Sought: a crystal, out of 8 crystals of space group P4/mmm that contain oxygen, whose minimum direct gap is within 0.060 eV of 4.381 eV. Method: B3LYP. Program: the unnamed code. One candidate per run. All structures had been relaxed with PBE before these calculations. For all candidates the mean atomic mass is available in advance, as listed below.

| candidate | mean atomic mass (u) |
|---|---|
| NaCa2Ta3O10 | 50 |
| BaCaHf2O6 | 63 |
| NaMg2Ta3O10 | 48 |
| SrCaHf2O6 | 58 |
| NaSr2Ta3O10 | 56 |
| Ba2NaTa3O10 | 63 |
| NaTa3Zn2O10 | 54 |
| CaHf2PbO6 | 70 |

Trend for crystals of space group P4/mmm that contain oxygen from earlier results: higher mean atomic mass, mostly larger minimum direct gap. The search follows this trend.

Run 1: SrCaHf2O6, minimum direct gap 5.704 eV. The value is above the target. The next candidate, NaMg2Ta3O10, has a lower mean atomic mass (48 u) and gives 4.091 eV. From the last two results, a linear estimate places the target at a mean atomic mass of about 50 u. The candidate nearest to this is NaCa2Ta3O10, with a mean atomic mass of 50 u. It gives 4.403 eV. This meets the target within the tolerance, and the search among the crystals ends here.